We look among 10 crystals that contain nitrogen for one with an effective hole mass of 0.892 mₑ, within 0.040 mₑ. The effective hole mass is calculated with PBE in Quantum ESPRESSO, one candidate after another.

The table below lists the minimum direct gap of each candidate, as known from earlier calculations.

```
candidate   structure  minimum direct gap (eV)
Al5P4N           Imm2                    0.619
Sc4Al2GaN7       I4mm                    0.353
YScAlN3          I4mm                    0.598
TaCuN2           R-3m                    0.808
Y2GaInN4        I-4m2                    1.540
YGa6InN8        P-42m                    1.288
Li6Br3N          I4/m                    2.354
LaSc2AlN4        P2/m                    0.365
AlB2PN2          P3m1                    1.168
YAlN2          P4/mmm                    0.332
```

We know from earlier results that, within crystals that contain nitrogen, a larger minimum direct gap usually comes with a larger effective hole mass, and we let this guide the choice.

Our first calculation is for YScAlN3, and the result is 0.410 mₑ.

Too low. Following the rule of thumb, we move to a larger minimum direct gap and calculate AlB2PN2 (1.168 eV), which gives 0.380 mₑ.

Here the rule of thumb fails, since AlB2PN2 lies further from the target than before. Other factors besides the minimum direct gap play a part, and the search continues. We are below the target, so a crystal with a larger minimum direct gap comes next. For Y2GaInN4, with 1.540 eV, the value is 0.880 mₑ.

With this value inside the tolerance, the search is complete after three runs, and this crystal is the one sought.